Tuning the density of MnFeNi6 (P4/mmm) by biaxial strain in the (110) plane

Goal: a density of 8.749 g/cm³ for MnFeNi6 (P4/mmm), within 0.010 g/cm³, set by biaxial strain in the (110) plane. All runs are MEAM calculations in LAMMPS. The available settings are limited to -2.25, -1.5, -0.75 and 0 %. No other values can be run.

Run 1 is at 0 %: 8.534 g/cm³.

The value is too low. Since stretching a crystal usually lowers its density, the next run uses -1.5 %, which gives 8.684 g/cm³.

A straight line through the last two runs reaches the target near -2.15 %. The nearest available setting, -2.25 %, gives 8.754 g/cm³.

This meets the target: -2.25 % gives 8.754 g/cm³, after three runs.

Below, the runs appear in the order in which they were made, with their results.

```json
[
  {"strain (%)": 0, "density (g/cm³)": 8.534},
  {"strain (%)": -1.5, "density (g/cm³)": 8.684},
  {"strain (%)": -2.25, "density (g/cm³)": 8.754}
]
```